To find which of 11 crystals of space group R3m reaches a volume per atom of 20.19 Å³ to within 0.50 Å³, candidates were calculated in turn using PBEsol as implemented in VASP 6.6.1.

The table below gives the known mean atomic mass of every candidate.

```
candidate   mean atomic mass (u)
ScInCd3O6                  53.91
Li4In2CoAu                 64.16
Fe2Co2Ni                   57.65
BaSrZr2O6                  50.34
Mn2CdNiSb2                 87.42
SiGe9                      68.18
Y2Hf3PC4                   79.23
Ti3Nb2V2N7                 37.81
FeCuTeSe                   81.49
Ga3PO7                     32.01
Si3Ge6Sn5                  79.54
```

In earlier results for crystals of space group R3m, the mean atomic mass and the volume per atom mostly rise together, and this relation guided which candidate came next.

1. For Ga3PO7, the first crystal calculated, the volume per atom is 11.12 Å³.
2. The result lies below the target, and the search moves to a higher mean atomic mass. For Li4In2CoAu (64.16 u) the calculation yields 15.40 Å³.
3. The value being too low, the search turns to FeCuTeSe, which has a higher mean atomic mass (81.49 u). Its calculated value is 17.53 Å³.
4. Too low a value calls for a higher mean atomic mass, so Mn2CdNiSb2, with 87.42 u, follows and gives 19.98 Å³.

Its result meets the target of 20.19 Å³ within the tolerance, which identifies it as the crystal sought.